Exercise: setting the volume per atom of MoN (P6_3mc) by changing the strain along [0001] under uniaxial stress

We want to know at which strain along [0001] under uniaxial stress the volume per atom of MoN (P6_3mc) comes to 9.97 Å³, allowing 0.01 Å³ either way. PBEsol calculations in VASP will tell us. The settings you can choose from are -3, -1.5, 0, +1.5 and +3 %, and nothing in between can be run.

At 0 %, the first calculation gives 9.85 Å³.

At this point the result is too low, and stretching a crystal usually gives it more volume. The search therefore continues with +1.5 %, which yields 9.90 Å³.

The linear estimate from the last two runs is about +3.6 %. Of the available settings, +3 % is nearest. It gives 9.97 Å³.

This is within the tolerance, so the search ends here.